For BAs (zinc blende), we search for the share of As replaced by N that brings the longitudinal speed of sound to 15.6 km/s, accepting any result within 0.4 km/s. All runs use GFN1-xTB in tblite. Runs are available at 0, 25, 50, 75 and 100 % and at no other settings.

We begin at 75 % and obtain 11.5 km/s. The result is too low, but a single run says nothing about which way to go. A second run at 25 % gives 8.6 km/s. That moved away from the target. We therefore try 100 %, on the opposite side, and get 15.8 km/s. The run at 100 % gives 15.8 km/s, which meets the target of 15.6 km/s. The search took three runs.